For TaVO5 (Cmcm), the pressure is varied until the calculated density equals 5.01 g/cm³ within 0.02 g/cm³. All runs use PBEsol in SIESTA 5.4.2. Calculations are available only at the settings 0, 2, 4 and 6 GPa.

The initial run is made at 2 GPa and gives 4.90 g/cm³.

The value so far is too low. Since pressure raises the density, the next run used 4 GPa, which gave 5.02 g/cm³. This meets the target of 5.01 g/cm³ within the tolerance, and the search concludes after two runs.